At which pressure does the bulk modulus of CdTe (zinc blende) come to 47 GPa, within 1 GPa? Calculations with PBEsol, carried out in VASP 6.6.1, are used to answer this. Runs are possible at 0, 1, 2, 3 and 4 GPa, and at no intermediate or other setting.

The search begins at 0 GPa, where the result is 42 GPa. The first run, at the extreme setting, gave a value that was too low, which leaves only one direction open. The run at 2 GPa comes next and yields 51 GPa.

A linear estimate from the last two results places the target at about 1.1 GPa. The closest setting available, 1 GPa, gives 46 GPa. This is within the tolerance, and the search ends here.